Which of the crystals that contain selenium has the wanted band gap

The task is to find, among 11 crystals that contain selenium, one whose band gap is 0.465 eV to within 0.040 eV. Each candidate is calculated separately with MS2 in GPAW 26.7.0. Before these calculations, the structures had been relaxed with r2SCAN+rVV10. Each candidate's mean atomic mass is already available, as the table shows.

| candidate | mean atomic mass (u) |
|---|---|
| Ga2Ge2Se5 (P-3m1) | 75.5 |
| Ta3WTe7Se (Pm) | 141.6 |
| PtSnSe4 (C2/m) | 104.9 |
| GeSnSe4 (P-3m1) | 84.5 |
| MoSe2 (P6_3/mmc) | 84.6 |
| Ge4Se3S (Pm) | 69.9 |
| Sn4Se3S (Pm) | 93.0 |
| SnPbSeS (P-6m2) | 109.2 |
| Ge2TeSe (Pmc2_1) | 88.0 |
| WMo3Te7Se (Pm) | 120.3 |
| Ge2SeS (Pmn2_1) | 64.1 |

Among crystals that contain selenium, a higher mean atomic mass mostly goes with a smaller band gap, according to earlier results. We use this to choose the next candidate.

For the first candidate, Sn4Se3S, the calculation gives 0.619 eV. To bring the value down, we pick a crystal whose mean atomic mass is higher: PtSnSe4, at 104.9 u. The result is 0.515 eV. The linear estimate from the last two results is a mean atomic mass of about 110.6 u. Of the crystals left, SnPbSeS, at 109.2 u, is nearest, and it gives 0.462 eV. The result for SnPbSeS, 0.462 eV, lies within the allowed range around 0.465 eV. The search took three runs.